The aim here is to find the strain along [010] under uniaxial stress that gives Ga2AsP (Pmc2_1) a mean nearest-neighbour distance of 2.460 Å within 0.001 Å. All calculations were done with GFN1-xTB in tblite 0.8.0. Only 0, +1.2, +2.4 and +3.6 % can be used as settings.

At 0 %, the first calculation yields 2.454 Å.

The value so far is too low. Since stretching a crystal usually moves its atoms apart, I moved to +1.2 %, which gave 2.461 Å. This is within the tolerance of the target, so I stopped the search here.